In this section I look for the pressure that brings the density of Si3GeC4 (P3m1) to 3.80 g/cm³, within 0.02 g/cm³, with calculations done in tblite at the GFN1-xTB level. Only the settings 0, 5, 10 and 20 GPa were available for the runs.

The search begins at 0 GPa, where the result is 3.63 g/cm³. It is known that pressure raises the density. As the current value was too low, this pointed towards 5 GPa, and that run returned 3.72 g/cm³. From a linear estimate based on the last two runs, the target should be reached at about 9.4 GPa. Running at the nearest available setting, 10 GPa, gives 3.81 g/cm³. Since this result lies within the tolerance, the search was complete after three runs.